Search among crystals that contain calcium for a specified maximum zone-centre phonon frequency without LO shift

From a set of 14 crystals that contain calcium, a crystal with a maximum zone-centre phonon frequency without LO shift of 256.7 cm⁻¹ (tolerance 20.0 cm⁻¹) is sought. The calculations are carried out with SevenNet-0 in SevenNet 0.13.0, for one candidate at a time.

The following table lists the volume per atom of the candidates, taken from previous calculations.

| candidate | structure | volume per atom (Å³) |
|---|---|---|
| Ca2TaBiO6 | Pmm2 | 16.8 |
| Ba2CaHf3O9 | P-3m1 | 14.5 |
| CaTiS3 | P4mm | 23.8 |
| Ca3CdCu2O6 | P2/m | 12.9 |
| SrCaHf2O6 | Amm2 | 13.2 |
| BaCa3O | Pm-3m | 29.3 |
| CaFeCO2 | P4/mmm | 11.0 |
| CaOsTeO2 | P4/mmm | 18.1 |
| CaTiBePb2 | P4/nmm | 23.3 |
| SrCaCr2O4 | I4/mmm | 13.7 |
| Ca2TiPbO6 | P4/mmm | 13.5 |
| Ca2ZrTiO6 | R3m | 13.3 |
| SrCaNi4As4 | C2/m | 17.2 |
| CaZn2O3 | I4/mmm | 11.5 |

Previous results for crystals that contain calcium suggest that the maximum zone-centre phonon frequency without LO shift is mostly lower when the volume per atom is larger, and the candidates are chosen accordingly. The first candidate is Ca2TiPbO6, whose maximum zone-centre phonon frequency without LO shift comes out as 795.5 cm⁻¹. Too high, so BaCa3O is tried next, with a larger volume per atom of 29.3 Å³. Its result is 182.4 cm⁻¹. Too low. The search turns to CaTiS3, whose volume per atom of 23.8 Å³ is smaller, and finds 480.1 cm⁻¹. After three runs, the search is closed without a result. The rule used to select candidates, taken together with the values already computed, places the required volume per atom between 23.8 Å³ and 29.3 Å³. No untried candidate lies in this range. Of the crystals examined, BaCa3O came nearest, with 182.4 cm⁻¹.